Which of 11 crystals that contain tin reaches a band gap of 0.9 eV, within 0.2 eV? Each candidate is calculated in turn with TASK in GPAW. The calculations start from structures relaxed earlier with r2SCAN. Already known for each candidate is the mean atomic mass, listed as follows.

| candidate | structure | mean atomic mass (u) |
|---|---|---|
| HfTiSn2S8 | C2/m | 60.0 |
| CaSnO3 | R-3 | 41.4 |
| TiGeSn2O8 | Cmm2 | 40.5 |
| Hf2TiSnO8 | I-42m | 54.3 |
| SnO2 | Fd-3m | 50.2 |
| GeSnO4 | Pnc2 | 42.6 |
| K2SnCl6 | P2_1/c | 45.5 |
| Cu2ZnSnS4 | I-4 | 54.9 |
| Si2Ge4SnPb | I-4 | 84.1 |
| Sr6SnO8 | Fm-3m | 51.5 |
| Sn2Pb2TeSe3 | P4/mmm | 127.0 |

The choice is guided by earlier results for crystals that contain tin, in which the band gap is mostly smaller where the mean atomic mass is higher. The first candidate is Sn2Pb2TeSe3, with a band gap of 0.0 eV. The result is too low, which points to a lower mean atomic mass. The next candidate is therefore Si2Ge4SnPb, with a mean atomic mass of 84.1 u, and it gives 0.4 eV. Since the result is too low, HfTiSn2S8 is taken next, with its lower mean atomic mass of 60.0 u. It gives 0.9 eV. The crystal sought is thus found, its value meeting the target of 0.9 eV within the tolerance.